This search looks for the biaxial strain in the (001) plane that brings the volume per atom of InN (rock salt) to 12.24 Å³, within 0.01 Å³, using MS2 in VASP 6.6.1. Calculations are available at -2.25, -1.5, -0.75 and 0 % and at no other settings.

Run one is at 0 % and gives 12.49 Å³. Next run: -0.75 %, chosen because the value is too high and stretching a crystal usually gives it more volume. It gives 12.44 Å³. Not far enough yet. The next run, further along at -2.25 %, gives 12.24 Å³. Close enough to 12.24 Å³, and the search stops here.